Search among crystals of two elements for a given Young's modulus

Which of 10 crystals of two elements had a Young's modulus of 88 GPa, to within 8 GPa, was determined by calculating one candidate at a time with r2SCAN in the unnamed code.

Earlier calculations had already given the volume per atom of every candidate. These values were as follows.

| candidate | volume per atom (Å³) |
|---|---|
| TiMo3 (P2/m) | 15.6 |
| CaCd (CsCl type) | 27.8 |
| Nb2C (CdI2 type) | 14.1 |
| MoH2 (fluorite) | 7.1 |
| La3In (Cu3Au type) | 32.7 |
| Gd2C (R-3m) | 23.6 |
| YGa3 (Cu3Au type) | 19.1 |
| PtSb (NiAs type) | 20.9 |
| HgF2 (fluorite) | 14.2 |
| LiAg7 (Fm-3m) | 17.0 |

In earlier results for crystals of two elements, those with a larger volume per atom had mostly shown a lower Young's modulus. The candidates were selected on this basis.

Calculation began with YGa3, whose Young's modulus came out at 107 GPa.

A result that high called for a larger volume per atom. The next candidate, Gd2C, with a volume per atom of 23.6 Å³, gave 69 GPa.

A linear estimate from the last two results placed the target near a volume per atom of 21.4 Å³. The closest remaining candidate was PtSb, at 20.9 Å³, which gave 95 GPa.

This crystal met the tolerance, and the search stopped after three runs.